To find the biaxial strain in the (10-10) plane that brings the mean nearest-neighbour distance of MgZnCd4S6 (P3m1) to 2.451 Å (within 0.002 Å), I ran a series of PET-MAD-S 1.6 calculations in UPET 0.3.1. For this I'm restricted to runs at -2.4, -1.2, 0, +1.2 and +2.4 %.

I started at 0 % and got 2.466 Å. At this point the value is too high. Since stretching a crystal usually moves its atoms apart, I moved to -1.2 %, which gave 2.456 Å. That moves toward the target but falls short, so I pushed on to -2.4 %. The result is 2.448 Å. I ended up bracketing 2.451 Å between -2.4 % and -1.2 %. These are adjacent settings and neither gets within the tolerance. Of the two, -2.4 % comes closest at 2.448 Å, and linear interpolation puts the target at about -1.9 %.